At which biaxial strain in the (0001) plane does the volume per atom of Al2Co2Cu (R-3m) reach 12.67 Å³, within 0.04 Å³? Calculations with PBE in VASP answer this. Only the settings -3.6, -2.4, -1.2 and 0 % are available for calculation.

The first run, at 0 %, gives 12.77 Å³. The value so far is too high. Since stretching a crystal usually gives it more volume, the next run moves to −2.4 %, which gives 12.34 Å³.

The target sits somewhere between −2.4 % and 0 %. A run at −1.2 % returns 12.55 Å³. No setting meets the target. The neighbours −1.2 % and 0 % bracket 12.67 Å³, but both miss it by more than the tolerance allows. Of the two, 0 % comes closest with 12.77 Å³, and a straight line between them crosses the target near −0.5 %.